This workflow looks for the biaxial strain in the (001) plane that brings the volume per atom of TiSiN2O (P2_1) to 14.63 Å³, with a tolerance of 0.03 Å³. The calculations use PET-OMat-S in UPET 0.3.1. The set of settings for which runs can be carried out is fixed to 0, +1.5, +3 and +4.5 %.

The starting point is 0 %, and the result there is 14.20 Å³. Because stretching a crystal usually gives it more volume, and the value so far is too low, the workflow moves to +1.5 %. This run gives 14.41 Å³. A linear estimate from the last two results places the target near +3.1 %. The next run is therefore at +3 %, the closest setting available, and it gives 14.61 Å³. That is close enough to the target of 14.63 Å³, and the search stops after three runs.